**Searching over the share of Au replaced by Co for a wanted net spin moment per atom in Au (fcc)**

At which share of Au replaced by Co does the net spin moment per atom of Au (fcc) reach 1.6 μB, within 0.1 μB? Calculations with PBE in the unnamed plane-wave code should answer this. Only a fixed set of settings can be run here: 25, 50, 75 and 100 %.

A first run at 75 % comes out at 1.3 μB. That is too low. One run alone does not tell which way to go, so the next is at 25 %. It gives 0.5 μB.

Going by a straight line through the last two results, the target should be near 94 %. At 100 %, the nearest setting, we get 1.6 μB. Close enough to the target of 1.6 μB. The search ends after three runs.